The question is which strain along a shortest lattice vector under uniaxial stress brings the work function of HfSnSe4 (single layer) to 5.85 eV, within 0.01 eV. Runs with optB86b-vdW in VASP are used to find it. The structures were not relaxed at the level used here. They were relaxed beforehand with PBE. The search is restricted to -2, -1, 0, +1 and +2 %, since runs are possible at these settings alone.

Starting at -1 %, the calculation returns 5.96 eV. This value is too high. A single run does not show which way to go, so a second run is made at +1 %. It gives 6.09 eV. A linear estimate puts the target at roughly -2.7 %. The nearest setting, -2 %, gives 5.86 eV. The result meets the target of 5.85 eV within the tolerance. No further run is needed, and the search ends after three runs.